## Finding the biaxial strain in the (010) plane at which PdSe2 (P2_1/c) reaches a target mean nearest-neighbour distance

The aim was to find the biaxial strain in the (010) plane that brings the mean nearest-neighbour distance of PdSe2 (P2_1/c) to 2.4644 Å, within a tolerance of 0.0008 Å, on the basis of rVV10 calculations carried out in the unnamed plane-wave code. Runs can be carried out only at -3, -2, -1 and 0 %, with no intermediate settings.

The search starts at 0 % with a result of 2.4763 Å. So far the value is too high. It is known that stretching a crystal usually moves its atoms apart, and the search therefore continues with -1 %, for which we obtain 2.4711 Å. According to a linear estimate from the last two runs, the target is reached at about -2.3 %. At -2 %, the closest available setting, we find 2.4669 Å. From a straight line through the last two points, the target should lie at roughly -2.6 %. The run at -3 %, the nearest setting available, yields 2.4630 Å. The target of 2.4644 Å lies between the results for the neighbouring settings -3 % and -2 %, but neither result is within the tolerance. The closer of the two is -3 %, with 2.4630 Å, and a straight line between the two results reaches the target at about -2.6 %.